The aim is to find the biaxial strain in the (001) plane at which the density of CdPbTe2 (C2/m) reaches 7.531 g/cm³ within 0.009 g/cm³. Each run uses MACE-MPA-0 in MACE 0.3.16. Only the settings -1.5, -1, -0.5 and 0 % are available for calculation.

The first run, at 0 %, gives 7.463 g/cm³.

The last result was too low. The relevant physical fact is that stretching a crystal usually lowers its density. Accordingly, −0.5 % was chosen next. This run gave 7.507 g/cm³.

The last two runs, joined by a straight line, point to about −0.77 %. The closest available setting, −1 %, gives 7.552 g/cm³.

The settings −1 % and −0.5 % are neighbours among those available. The target of 7.531 g/cm³ lies between their results. Neither result is within the tolerance. The closer one comes from −1 %, with 7.552 g/cm³. A straight line between the two results reaches the target at about −0.77 %.

Every run described above appears in the table below, listed in the order it was made.

| strain (%) | density (g/cm³) |
|---|---|
| 0 | 7.463 |
| −0.5 | 7.507 |
| −1 | 7.552 |